The aim is to identify, among 9 crystals of space group Pmmn, one whose band gap equals 1.530 eV within 0.090 eV. Each candidate is calculated separately in GPAW using PW91. All structures used here were previously relaxed with PBEsol.

The values of the mean atomic mass, known beforehand for all candidates, are given in the table below.

| candidate | mean atomic mass (u) |
|---|---|
| Rb3AuGe4 | 93.0 |
| Ta3CuO8 | 61.2 |
| Cs3AuGe4 | 110.8 |
| Ca2Mg2OF6 | 23.5 |
| KTa3O8 | 59.2 |
| Nb2O5 | 38.0 |
| NaTa3O8 | 57.8 |
| Ta3AgO8 | 64.9 |
| LiTa3O8 | 56.5 |

Previous results for crystals of space group Pmmn suggest that the band gap is mostly smaller when the mean atomic mass is higher, and the candidates are chosen accordingly.

1. For the first candidate, Cs3AuGe4, the calculation yields 0.912 eV.
2. This lies below the target. With its lower mean atomic mass of 93.0 u, Rb3AuGe4 is calculated next and gives 0.879 eV.
3. With Rb3AuGe4, the value departs from the target rather than approaching it, so the mean atomic mass cannot be the sole guide. The search is continued. With the value too low, Ta3AgO8 is chosen next for its lower mean atomic mass of 64.9 u. The calculation returns 1.498 eV.

This is close enough to the target of 1.530 eV, and the search concludes with this crystal after three runs.